The task is to find, among 12 crystals of space group F-43m, one whose maximum zone-centre phonon frequency without LO shift is 996.9 cm⁻¹ to within 30.0 cm⁻¹. Each candidate is calculated in turn with PET-OMAD-S in UPET 0.3.1.

To guide the search, we use the mean atomic mass of each candidate, which is already available:

```
candidate  mean atomic mass (u)
TiAlWMo                   88.66
Al2AsP                    39.96
Li2InIr                   80.23
Li2GaIr                   68.96
HfAl2Ru                   83.38
TaAgPtRu                 146.24
Li2CuGe                   37.51
NbRuMo2                   96.47
Na2AgSn                   68.14
Ca2LiGe                   39.93
In5AgSe8                  93.84
Si5CN8                    18.89
```

We can be guided by a trend seen before in crystals of space group F-43m: those with a higher mean atomic mass mostly have a lower maximum zone-centre phonon frequency without LO shift.

A calculation for Ca2LiGe comes first and yields 276.9 cm⁻¹. Since the value is too low, we look for a lower mean atomic mass. Si5CN8, at 18.89 u, gives 1043.8 cm⁻¹. This is too high, so we turn to a crystal with a higher mean atomic mass: Li2CuGe, with 37.51 u. It gives 425.4 cm⁻¹. After three runs, the search ends without finding the crystal. The rule we followed and the values already computed point to a mean atomic mass somewhere between 18.89 u and 37.51 u. None of the remaining candidates lies in that window. Of all the results, that of Si5CN8 came closest, at 1043.8 cm⁻¹.